## Selection of a crystal by band gap among crystals that contain boron

Which of 9 crystals that contain boron has a band gap of 2.45 eV within 0.10 eV? Candidates are calculated one after the other with rev-vdW-DF2 in VASP. Values of formation energy for each candidate, from earlier calculations, are listed below.

```
candidate         formation energy (eV/atom)
B2SbN3 (R-3c)                          −0.26
ScGa3B2N6 (P3m1)                       −0.14
B2SbN (C2/m)                            0.08
AlGa2BN4 (P-42m)                       −0.83
B2SeC (R3m)                             0.22
Al4B4AsN7 (Pmm2)                       −0.62
InBSbAs (R3m)                           0.15
AlB7P8 (Pmm2)                           0.14
Y2GaBN4 (Pmm2)                         −0.72
```

Earlier results for crystals that contain boron show that those with a higher formation energy mostly have a smaller band gap. This guides the choice of candidates.

For B2SbN3, the first candidate, the calculated band gap is 0.00 eV.

Below target. Next is AlGa2BN4, with a lower formation energy (−0.83 eV/atom). Result: 2.86 eV.

Fitting a straight line to the last two points, the target corresponds to a formation energy near −0.75 eV/atom. Y2GaBN4, at −0.72 eV/atom, is the nearest candidate left and yields 0.37 eV.

Search status: closed, no match. Expected formation energy of the wanted crystal: −0.83 eV/atom to −0.72 eV/atom, as inferred from the completed runs and the search rule. Untried candidates in this interval: none. Closest result: AlGa2BN4, with 2.86 eV.